This section searches 12 crystals that contain cobalt for a maximum zone-centre phonon frequency without LO shift of 197 cm⁻¹, with a tolerance of 7 cm⁻¹. The calculations use MACE-MPA-0 in MACE and proceed candidate by candidate. The candidates and their known mean atomic masses appear in the table.

| candidate | mean atomic mass (u) |
|---|---|
| CoNi2AuGe4 (Pm) | 83.0 |
| ZnCo3Ni3Pd (P4mm) | 65.6 |
| Fe7CoNi5Pd (P4mm) | 60.7 |
| CoIrRu2 (P3m1) | 113.3 |
| Al2Co9Ge (P4/mmm) | 54.7 |
| CrCoCl2F2 (Cmmm) | 36.6 |
| TaCo6SiGe (P-6) | 70.6 |
| CoAuGe2 (Pmn2_1) | 100.3 |
| Co2NiSi6 (I4/mmm) | 38.3 |
| FeCo7 (Cmm2) | 58.5 |
| Zr4CoHg (I422) | 104.1 |
| Co3CuTe4 (P2/m) | 93.8 |

Among crystals that contain cobalt, a higher mean atomic mass has in earlier results mostly gone together with a lower maximum zone-centre phonon frequency without LO shift. The search draws on this tendency.

For ZnCo3Ni3Pd, the first candidate, the calculation yields 241 cm⁻¹. The result exceeds the target. We therefore turn to Co3CuTe4, whose mean atomic mass of 93.8 u is higher. Its value is 197 cm⁻¹. This lies within the tolerance. This crystal is the one that was sought.